Task: which of 12 indium-doped crystals has a maximum gap near the Fermi level of 0.68 eV, within 0.07 eV? We calculate the maximum gap near the Fermi level with LDA in CP2K, one candidate at a time.

The table below shows the distance to the site's neighbours for each candidate. These values come from earlier calculations.

```
candidate,crystal structure,defect,mean distance to neighbours (Å)
GaAgTe2,I-42d,"In-doped, cell of 32 atoms",2.774
ZnS,zinc blende,"In-doped, cell of 32 atoms",2.576
AlGaAsP,Pmm2,"In-doped, cell of 32 atoms",2.534
Y2CdS4,spinel,"In-doped, cell of 28 atoms",2.530
AlBiO3,R3c,"In-doped, cell of 40 atoms",2.102
GeSiC2,P-4m2,"In-doped, cell of 32 atoms",2.131
GeSnO4,I-4m2,"In-doped, cell of 30 atoms",2.109
Ga3AlAs4,Pmm2,"In-doped, cell of 32 atoms",2.578
CdH2O2,P-3m1,"In-doped, +1% biaxial strain in the (0001) plane, cell of 30 atoms",2.217
TiO2,P4_2/mnm,"In-doped, +1.2% biaxial strain in the (001) plane, cell of 24 atoms",2.124
Al2CdS4,spinel,"In-doped, cell of 28 atoms",2.575
Si3Ge7,R3m,"In-doped, cell of 30 atoms",2.543
```

We use a trend from earlier results. In indium-doped crystals, a larger distance to the site's neighbours usually comes with a smaller maximum gap near the Fermi level.

The first candidate is In-doped TiO2. The calculation gives 1.88 eV. Too high. We move to a larger distance to the site's neighbours and choose In-doped AlGaAsP, whose distance to the site's neighbours is 2.534 Å. The result is 1.19 eV. The result is too high, so we go to a larger distance to the site's neighbours. The next candidate is In-doped GaAgTe2 (distance to the site's neighbours 2.774 Å). We get 0.22 eV. Too low. We move to a smaller distance to the site's neighbours and choose In-doped Ga3AlAs4, whose distance to the site's neighbours is 2.578 Å. The result is 0.69 eV. This is the crystal we were looking for.